The search described here concerns the pressure at which the volume per atom of WP (Pnma) attains 14.0 Å³, allowing a deviation of 0.1 Å³. It relies on calculations with PBE, run in the unnamed code. Only the settings 0, 3, 6 and 12 GPa are accessible to calculation.

The first run, at 0 GPa, gives 14.7 Å³.
The result so far is too high. The relation that pressure lowers the volume per atom determines the side on which the search continues, and the calculation at 6 GPa yields 14.3 Å³.
The last two runs, joined by a straight line, indicate the target at roughly 10.5 GPa. The closest setting that can be used is 12 GPa, where the result is 14.0 Å³.
The result is therefore close enough to the target of 14.0 Å³, and the search ends after three runs.